Search for a given formation energy among crystals that contain molybdenum

Among 10 crystals that contain molybdenum, the one sought has a formation energy of −0.5391 eV/atom, allowing 0.0200 eV/atom. Its formation energy is obtained candidate by candidate with SCAN+rVV10 in VASP. Below, the volume per atom of each candidate is given as found in earlier calculations.

| candidate | volume per atom (Å³) |
|---|---|
| Mo3As2P (P-62c) | 15.26 |
| Ga6Mo (Fm-3m) | 16.57 |
| NbMoSi4 (P4/mmm) | 13.88 |
| TiMoSi4 (P4/mmm) | 13.63 |
| Mo3AsP2 (P-62c) | 14.76 |
| Mo4C3 (Cmmm) | 11.07 |
| WMoSi4 (P4/mmm) | 13.27 |
| Zr2Mo2C3N (R-3m) | 11.45 |
| Cd6Mo (Fm-3m) | 20.94 |
| Zn6Mo (Fm-3m) | 15.47 |

For crystals that contain molybdenum, earlier results show that the formation energy is mostly higher where the volume per atom is larger. This rule guides which candidate comes next. The first candidate is TiMoSi4, with a formation energy of −0.4164 eV/atom. Too high a value calls for a smaller volume per atom. The candidate Zr2Mo2C3N, with 11.45 Å³, is calculated next and gives −0.5370 eV/atom. That value meets the target of −0.5391 eV/atom, so this crystal is the one looked for.